Searching crystals that contain palladium for a crystal of given bulk modulus

The task is to find which of 8 crystals that contain palladium reaches a bulk modulus of 179 GPa ±3 GPa. Candidates are run one by one with PBE in VASP. Each candidate's formation energy, from earlier calculations:

| candidate | structure | formation energy (eV/atom) |
|---|---|---|
| NiPd3 | Cu3Au type | 0.03 |
| Au7Pd | Fm-3m | -0.04 |
| CuPdSn | I4/mmm | -0.26 |
| CoNiPd | I4mm | 0.03 |
| SrGa2Pd2 | I4/mmm | -0.70 |
| InAuPdPt | Pmm2 | -0.31 |
| MgPd | CsCl type | -0.73 |
| Ni2Pd | CdI2 type | 0.07 |

The choice uses a trend from earlier results for crystals that contain palladium: where the formation energy is higher, the bulk modulus is mostly higher too.

Starting with MgPd: 94 GPa. As the value fell short of the target, Au7Pd, whose formation energy is higher at -0.04 eV/atom, was calculated next and gave 143 GPa. Fell short. Next, Ni2Pd, whose formation energy is higher at 0.07 eV/atom, gives 180 GPa. This crystal fits, so the search stops.